The minimum optical phonon frequency across crystals of space group I-42d and a match to the target

To find which of 11 crystals of space group I-42d has a minimum optical phonon frequency within 2 cm⁻¹ of 90 cm⁻¹, I calculated the candidates in turn with PET-OMAD-S, using UPET. I already had the mean atomic mass for all of them:

| candidate | mean atomic mass (u) |
|---|---|
| CuSnP2 | 61.05 |
| CuSiP2 | 38.39 |
| CaSiAs2 | 54.50 |
| CuBS2 | 34.62 |
| AlCuSe2 | 62.12 |
| LiAlTe2 | 72.28 |
| MgHgTe2 | 120.02 |
| In2AsP | 83.88 |
| ZnGeSb2 | 95.38 |
| InCuTe2 | 108.39 |
| MgGeSb2 | 85.11 |

Among crystals of space group I-42d, a higher mean atomic mass has mostly gone with a lower minimum optical phonon frequency in earlier results. I let that steer which candidate to try.

1. The first crystal I calculated was ZnGeSb2, which gave 50 cm⁻¹.
2. Too low. Next I took CaSiAs2, whose mean atomic mass is lower (54.50 u), and got 42 cm⁻¹.
3. The result for CaSiAs2 moved away from the target, against the rule of thumb, so the mean atomic mass clearly isn't all that counts. I carried on with the search. As the last result was too low, the search moved to a lower mean atomic mass and took CuBS2 (34.62 u), giving 102 cm⁻¹.
4. The last two points, on a straight line, suggest a mean atomic mass of about 38.60 u. Among those left, CuSiP2 is nearest with 38.39 u. It came out at 91 cm⁻¹.

So this is the crystal I was looking for, and I stopped after four runs.